## Choice of biaxial strain in the (001) plane for a target volume per atom in ZrHf3O8 (P-42m)

Task: find the biaxial strain in the (001) plane that brings the volume per atom of ZrHf3O8 (P-42m) to 11.54 Å³ (tolerance 0.03 Å³). Method: PBE, program: VASP. Admissible settings: 0, +0.8, +1.6 and +2.4 %. No intermediate values can be computed.

Starting at +0.8 % gives 11.45 Å³. The value so far is too low. Since stretching a crystal usually gives it more volume, the next run uses +2.4 %. It gives 11.75 Å³. A line through the last two points meets the target at about +1.28 %. The run at +1.6 %, the nearest setting, yields 11.60 Å³. Result: no setting is within the tolerance. The target 11.54 Å³ is bracketed by the neighbours +0.8 % and +1.6 %, but both miss it. Closest: +1.6 %, with 11.60 Å³. Linear estimate for the target: about +1.28 %.